Which of 11 films with (100) faces has an ionisation energy of 4.758 eV, within 0.100 eV? We calculated the ionisation energy with LDA in VASP 6.6.1, one candidate at a time. Earlier calculations provide the band gap for all candidates, as summarised below.

```
candidate       crystal structure    film  band gap (eV)
Y4Te4SeS(100)                Imm2   8.9 Å          0.450
Ga2O3(100)                   C2/m  11.8 Å          2.363
Li2LuCl5(100)                I4/m   8.1 Å          3.452
Sr2HfTiO6(100)               I4/m   8.3 Å          2.992
Zn3SeS2(100)                 Imm2   7.6 Å          2.278
AlGaO3(100)                  C2/m   5.8 Å          3.197
PbClF(100)                 P4/nmm  10.0 Å          3.322
GaAlP2(100)                 P-4m2   5.8 Å          0.321
CsPbBr3(100)               I4/mcm   7.9 Å          2.475
CeO2(100)                I4_1/amd   6.4 Å          1.643
Ga3AsP2(100)                I-4m2   3.9 Å          1.638
```

Among films with (100) faces, a larger band gap has mostly been found together with a higher ionisation energy in earlier results, and the selection of candidates was guided accordingly.

The first candidate, Zn3SeS2(100), gives an ionisation energy of 6.050 eV.

As the result exceeds the target, we turned to a crystal with a smaller band gap, namely Y4Te4SeS(100) (0.450 eV), which yields 4.339 eV.

As the result falls short of the target, we turned to a crystal with a larger band gap, namely Ga3AsP2(100) (1.638 eV), which yields 5.451 eV.

The search concluded without a match. On the basis of the results obtained and the rule that guided the selection, the desired crystal should have a band gap between 0.450 eV and 1.638 eV, but none of the untried candidates falls within this interval. The closest result was that of Y4Te4SeS(100), at 4.339 eV.